The question here is at which pressure the lattice parameter a of IrO2 (rutile) reaches 4.4467 Å, to within 0.0020 Å. We answer it with PBEsol calculations in VASP. We can run calculations at 0, 1.5, 3 and 6 GPa and at no other settings.

At 0 GPa, the first value obtained is 4.4847 Å. The value so far is too high. Since pressure usually shortens the lattice parameters, the next run moves to 3 GPa, which gives 4.4658 Å. Drawing a straight line through the last two results puts the target at roughly 6.0 GPa. We therefore run at 6 GPa, the closest setting available, and get 4.4478 Å. This meets the target of 4.4467 Å within the tolerance, so no further runs are needed.